The question addressed was at which biaxial strain in the (001) plane the band gap of BeS2 (Cccm) attains 1.493 eV, within 0.006 eV. It was answered by SCAN calculations performed with VASP. Calculations can be performed only at the following settings: 0, +1.5, +3 and +4.5 %.

The starting point was +1.5 %, for which 1.436 eV was found. With the value below the target and only one run available, a second point was required. At 0 %, 1.494 eV was obtained. This lies within the tolerance, and the search is ended. An exact value of 1.493 eV would, by interpolation between the runs, correspond to about +0.03 %.